Si6GeSn (R3m): solving for the biaxial strain in the (0001) plane at a wanted mean nearest-neighbour distance

Target: mean nearest-neighbour distance of Si6GeSn (R3m) equal to 2.4310 Å within 0.0010 Å, varying biaxial strain in the (0001) plane. Method PBE, code VASP. There are no runs outside 0, +1.2, +2.4 and +3.6 %, so intermediate settings cannot be checked.

I began at 0 % and got 2.4213 Å.

Current result: too low. Stretching a crystal usually moves its atoms apart, so the correction points one way, and +2.4 % is the next run. It gives 2.4335 Å.

The target is bracketed by 0 % and +2.4 %. At +1.2 %, between the two, the result is 2.4277 Å.

Neither +1.2 % nor +2.4 % gets within the tolerance, although the two are neighbours and their results enclose 2.4310 Å. Closest: +2.4 % (2.4335 Å). If the value varied linearly between them, the target would be reached at about +1.9 %.